### The share of Se replaced by S that gives ZnCd2TeSe2 (Cm) a chosen density

The task is to find a share of Se replaced by S for ZnCd2TeSe2 (Cm). At that share of Se replaced by S, the density should be 5.41 g/cm³, within 0.03 g/cm³. Calculations with Stillinger-Weber in LAMMPS answer this. The settings at which a calculation may be performed are restricted to 0, 37.5, 62.5, 87.5 and 100 %.

The first result is 5.17 g/cm³. It comes from the run at 100 %. An end setting was tried first, and the value was too low. The remaining settings all lie on one side of it. Next comes 87.5 %, which gives 5.24 g/cm³.

Draw a straight line through the last two results. It meets the target near 57 %. The closest setting is 62.5 %, which gives 5.39 g/cm³. The target is 5.41 g/cm³, and this is within the tolerance. We stop here.